VASP calculations with PBEsol guide the search. The target is a volume per atom of 11.49 Å³ for Al3Ga2InN6 (P3m1), within 0.01 Å³. We vary the strain along [0001] under uniaxial stress. Our data set gives results at -3, -2, -1 and 0 % only.

The first run, at 0 %, gives 11.56 Å³. Our current result is too high. Because stretching a crystal usually gives it more volume, we choose -2 % next. That run gives 11.43 Å³. A straight line through the last two runs reaches the target at about -1.1 %. The nearest available setting is -1 %. It gives 11.49 Å³. This is close enough. We end the search here.